The question considered is which of 9 crystals of space group P-1 reaches a band gap of 1.958 eV, with a tolerance of 0.100 eV. The band gap is computed candidate by candidate, with HSE06@PBE in GPAW. The crystal structures were relaxed beforehand with PBE. Listed below is the mean atomic mass of each candidate, which is known beforehand.

```
candidate	mean atomic mass (u)
Cd2B2O5	36
Al2SiO5	20
Na4TeO5	30
Li2BiSbF12	36
CsSb2S4	72
RbCdGeAs2	84
Bi3PO7	70
Cs2Li2SiO4	41
HfNF	70
```

For crystals of space group P-1, earlier results indicate that mean atomic mass and band gap mostly move in opposite directions. Candidates with a higher mean atomic mass are therefore expected to have a smaller band gap.

For Bi3PO7, the first crystal calculated, the band gap is 3.409 eV. To bring the result down, a crystal with a higher mean atomic mass is chosen, namely RbCdGeAs2 at 84 u, and it yields 1.206 eV. A linear estimate from the last two results places the target near a mean atomic mass of 79 u. The closest remaining candidate is CsSb2S4, at 72 u, which yields 2.221 eV. The search closes here without a result. According to the results collected and the rule used to guide the search, a crystal meeting the aim would have a mean atomic mass from 72 u to 84 u, and no untried candidate lies in this range. The closest approach, 2.221 eV, belongs to CsSb2S4.